The goal is a density of 4.732 g/cm³ for Al2GaInSb4 (Pm), within 0.010 g/cm³. We change the share of Sb replaced by As and calculate the density with PBEsol, using VASP. The available settings are 0, 25, 50 and 75 %. No other values can be used.

We start at 0 %. The result is 4.956 g/cm³.

The first run used the setting at one end of the range, and its value is too high. Only settings on one side are left. The next run uses 50 %. It gives 4.831 g/cm³.

A linear estimate from the last two runs gives about 90 %. The nearest setting available is 75 %. There we get 4.735 g/cm³.

This is within the tolerance, so the search ends.

Here are all the runs, listed in the order in which they were done.

| share replaced (%) | density (g/cm³) |
|---|---|
| 0 | 4.956 |
| 50 | 4.831 |
| 75 | 4.735 |